Here we search among 16 crystals that contain nickel for one with a Grüneisen parameter of 1.870, within 0.020. Each candidate is calculated in turn with PBEsol in VASP.

The following table summarises what earlier calculations tell us about the formation energy of each candidate.

| candidate | structure | formation energy (eV/atom) |
|---|---|---|
| Mg4NiAg3Sb4 | P-43m | −0.301 |
| AlNi | WC type | −0.475 |
| AlNiCu | Imm2 | −0.359 |
| Ga3Ni2 | P-3m1 | −0.458 |
| Ni4W | I4/m | −0.130 |
| NiAsS | P2_13 | −0.422 |
| Sc4Ni3PdSb4 | P-43m | −0.971 |
| TiAlNiRu | P4mm | −0.668 |
| TiNiRuSi2 | I-4m2 | −0.622 |
| HfNi | Cmcm | −0.528 |
| LuY3Ni4Sb4 | P-43m | −0.938 |
| HfNi2Si2 | I4/mmm | −0.835 |
| Ga3NiRu2 | P-3m1 | −0.380 |
| NiSb | NiAs type | −0.320 |
| MgNiSb | half-Heusler | −0.427 |
| NiCu2Hg | P4/mmm | 0.082 |

Among crystals that contain nickel, a higher formation energy has mostly gone together with a larger Grüneisen parameter in earlier results. This helps us decide which candidate to try.

We start with NiCu2Hg, which gives 2.381. The result is above the target, so we pick a crystal with a lower formation energy. AlNi, at −0.475 eV/atom, gives 1.789. From the last two results, a straight line reaches the target at a formation energy of about −0.399 eV/atom. We take Ga3NiRu2 (−0.380 eV/atom), the nearest remaining candidate, and get 2.154. The straight line through the last two results meets the target at a formation energy of about −0.454 eV/atom, so Ga3Ni2, with −0.458 eV/atom, comes next. It gives 1.865. With this result inside the tolerance, the search has found its crystal after four runs.